Biaxial strain in the (001) plane and the Fermi velocity of TiTaN2 (P4/mmm)

The task is to find the biaxial strain in the (001) plane that brings the Fermi velocity of TiTaN2 (P4/mmm) to 7.889 ×10⁵ m/s. A deviation of up to 0.030 ×10⁵ m/s is accepted. We use revPBE in SIESTA. The available settings are 0, +0.8, +1.6 and +2.4 %. No others can be used.

We start at +1.6 %. The result is 8.110 ×10⁵ m/s. This value is too high. With only one run, the direction is open. A second run at +2.4 % gives 7.909 ×10⁵ m/s. This is within the tolerance, and the search ends.